Lattice parameter b of MgCdHg2Te4 (Pmm2) as a function of share of Hg replaced by Zn

For MgCdHg2Te4 (Pmm2), the share of Hg replaced by Zn is sought at which the lattice parameter b equals 9.17 Å, with a tolerance of 0.02 Å. The values are obtained from calculations with PBE in VASP. Only the settings 0, 25, 50, 75 and 100 % are accessible to calculation.

The search begins at 75 %, where the result is 9.07 Å. The value falls short of the target, but one run gives no indication of the direction to take. A second run at 100 % gives 8.97 Å. A straight line fitted to the last two values meets the target at approximately 50 %. The run at 50 %, the setting closest to this estimate, returns 9.18 Å. The value falls within the accepted tolerance, which brings the search to an end after three runs.